Here is how I found the biaxial strain in the (0001) plane at which WMoS4 (P-6m2) has a band gap of 1.302 eV, to within 0.020 eV. All runs were done with HSE06 in VASP. The crystal structures themselves had been relaxed beforehand with PBE+D3(BJ). Bear in mind that the calculations can be set up at -2, -1, 0, +1 and +2 % and at no other settings.

My starting point was 0 %, and the result there was 1.363 eV.

The value was too high. A single run says nothing about the direction, so the second run went to −1 %, where the result was 1.387 eV.

The last two runs, joined by a straight line, point to about +2.5 %. I ran the nearest setting available, +2 %, which came out at 1.096 eV.

The results at 0 % and +2 % lie on either side of the target, so I ran +1 %, which sits between them. It came out at 1.302 eV.

Since this lies within the tolerance, the search was complete after four runs.